The task is to find which of 12 crystals that contain gallium has a band gap of 0.853 eV, within 0.050 eV. The band gap is computed with r2SCAN in VASP 6.6.1, one candidate at a time.

The table below lists the formation energy of each candidate, taken from earlier calculations.

| candidate | structure | formation energy (eV/atom) |
|---|---|---|
| Ga2In4Sb3As3 | Pmn2_1 | −0.2771 |
| GaAg2BiS4 | I-42m | −0.3995 |
| Al2GaCd3As3Se3 | Cm | −0.6374 |
| Al2GaIn4B3Sb10 | C2 | 0.0707 |
| Ga2SbP | Pm | −0.3157 |
| Ga2InN3 | Imm2 | −0.4586 |
| Ga3In5Te8 | C2 | −0.3567 |
| ScGaIn2O6 | R3 | −2.3832 |
| Ga5InAs2N4 | P3m1 | −0.2614 |
| GaRe3 | Cmcm | 0.0718 |
| Ga3In3As5P | P1 | −0.4042 |
| Ga3SbN2 | R3 | −0.0799 |

In earlier results for crystals that contain gallium, candidates with a higher formation energy mostly showed a smaller band gap. That trend guides the selection here.

First up is GaRe3, with a calculated band gap of 0.000 eV.

Since the value is too low, the next choice is Al2GaCd3As3Se3, whose formation energy of −0.6374 eV/atom is lower. It yields 1.312 eV.

A straight line through the last two results suggests a formation energy near −0.3893 eV/atom. GaAg2BiS4, at −0.3995 eV/atom, is the nearest remaining candidate and yields 0.834 eV.

That result is within the tolerance, so this crystal is the one sought.